Which of 13 crystals that contain ruthenium has a density of states near the Fermi level of 0.51 states/eV per atom, within 0.04 states/eV per atom? The density of states near the Fermi level is calculated for one candidate at a time with LDA (VWN) in FLEUR. The crystal structures used here were relaxed beforehand with PBE. The following table gives the mean atomic mass of every candidate, which is known in advance.

| candidate | structure | mean atomic mass (u) |
|---|---|---|
| Co2IrRu | P4/mmm | 102.79 |
| GdNiRuSi2 | I-4m2 | 74.64 |
| Pt2Ru | Immm | 163.74 |
| ZrRuPb2O6 | C2/m | 70.27 |
| TaCo2Ru | P4/mmm | 99.97 |
| TiRu | CsCl type | 74.47 |
| Sc2RuBiO6 | R3 | 49.60 |
| Al2CoRu | P4/mmm | 53.49 |
| Ba2NbRuO6 | P4/mmm | 56.46 |
| TiCoRuW | P4mm | 97.93 |
| FeRuBi2O6 | C2/m | 67.09 |
| FeRu | CsCl type | 78.46 |
| TiTaRu2 | P4/mmm | 107.74 |

Previous results for crystals that contain ruthenium point to a common trend, in which candidates with a higher mean atomic mass mostly have a higher density of states near the Fermi level. This trend is used to pick the next candidate.

The search begins with TiCoRuW, which gives 0.87 states/eV per atom. Because the value is too high, the search turns to TiRu, which has a lower mean atomic mass (74.47 u). The calculation gives 0.27 states/eV per atom. The last two results, joined by a straight line, meet the target at a mean atomic mass of about 83.85 u. Of the remaining crystals, FeRu (78.46 u) is closest. It gives 1.43 states/eV per atom. The last result exceeds the target, so GdNiRuSi2 is calculated next, with a lower mean atomic mass of 74.64 u. It gives 0.54 states/eV per atom. With this result inside the tolerance, the crystal is identified, and the workflow stops after four runs.